Finding the biaxial strain in the (001) plane for a set mean nearest-neighbour distance in NbNi3 (Pmmn)

This entry finds the biaxial strain in the (001) plane at which the mean nearest-neighbour distance of NbNi3 (Pmmn) reaches 2.47 Å, within 0.01 Å. Calculations with PET-MAD-S 1.6 in UPET supply each value. Only the settings -3, -2, -1 and 0 % are available for this search.

Starting at 0 %, the calculation gives 2.51 Å.

The current value is too high. It is known that stretching a crystal usually moves its atoms apart. This points the search to -2 %, and the run there gives 2.48 Å.

This meets the target of 2.47 Å within the tolerance, so no further run follows.